# The biaxial strain in the (0001) plane at which MnSe (NiAs type) reaches a set mean nearest-neighbour distance

The target is a mean nearest-neighbour distance of 2.6972 Å for MnSe (NiAs type), with a tolerance of 0.0020 Å. The setting varied is the biaxial strain in the (0001) plane. Each run uses PBE in GPAW 26.7.0. Calculations are available only at 0, +1, +2 and +3 %.

A first calculation at 0 % yields 2.6723 Å.

A result that is too low calls for a change of setting. The change is chosen because stretching a crystal usually moves its atoms apart. +1 % is taken next. It yields 2.6841 Å.

By a straight line through the last two results, the target lies at about +2.1 %. Of the available settings, +2 % is nearest. It yields 2.6959 Å.

This is within the tolerance. The search ends here.